Goal: the pressure where TiOF2 (P4/mmm)'s volume per atom comes to 13.611 Å³, within 0.030 Å³. Calculations are done with PET-OMAD-S in UPET. The available settings are 0, 1.5, 3, 4.5 and 6 GPa, and no others.

We begin at 6 GPa and get 13.346 Å³. The result is too low. Recall that pressure lowers the volume per atom. We therefore try 3 GPa and get 13.615 Å³. This is within the tolerance. The search ends. By interpolation, the exact value of 13.611 Å³ lies at about 3.04 GPa.